The aim is to find the biaxial strain in the (001) plane at which the volume per atom of VWO5 (Pmm2) reaches 14.5 Å³, within 0.1 Å³. Calculations with PET-OMat-S in UPET are used. The available settings are limited to 0, +1.5, +3 and +4.5 %.

Starting at +3 %, the result is 14.1 Å³.

The value so far is too low. Since stretching a crystal usually gives it more volume, the next setting is +4.5 %, which gives 14.5 Å³.

The result meets the target of 14.5 Å³ within tolerance, so the search stops here, after two runs.